This brief looks for the biaxial strain in the (0001) plane at which Mo2TeSe3 (P3m1) has a mean nearest-neighbour distance of 2.5586 Å, to within 0.0020 Å. The calculations use PBE+D3(BJ) and are run with GPAW 26.7.0. For reference, the available settings are -2.4, -1.2, 0, +1.2 and +2.4 %, and no others.

At -1.2 %, the first calculation yields 2.5520 Å. The current value is too low. From physics, stretching a crystal usually moves its atoms apart, so the search steps to +1.2 %. This gives 2.5676 Å. The last two points define a straight line that meets the target at about -0.2 %. At 0 %, the closest available setting, the value is 2.5595 Å. This lies within the tolerance, so the search ends after three runs.

Below, the runs described in this text are set out in the order they were done.

<table>
<tr><th>strain (%)</th><th>mean nearest-neighbour distance (Å)</th></tr>
<tr><td>-1.2</td><td>2.5520</td></tr>
<tr><td>1.2</td><td>2.5676</td></tr>
<tr><td>0</td><td>2.5595</td></tr>
</table>